Calculations with revTPSS, carried out in VASP, were used to determine the pressure at which the lattice parameter a of TaNb3N4 (R-3m) equals 3.1164 Å within 0.0010 Å. Results exist for the settings 0, 2, 4 and 8 GPa only. Intermediate settings were not computed.

The first run, at 0 GPa, gives 3.1197 Å.

As pressure usually shortens the lattice parameters, and the value obtained so far was too high, the search continued with 2 GPa. The result was 3.1129 Å. For this entry no available setting is accepted. The target, 3.1164 Å, falls between the results at 0 GPa and 2 GPa, two neighbouring settings, and neither is within the tolerance. The closest value, 3.1197 Å, comes from 0 GPa. On a straight line between the two results the target corresponds to about 1.0 GPa.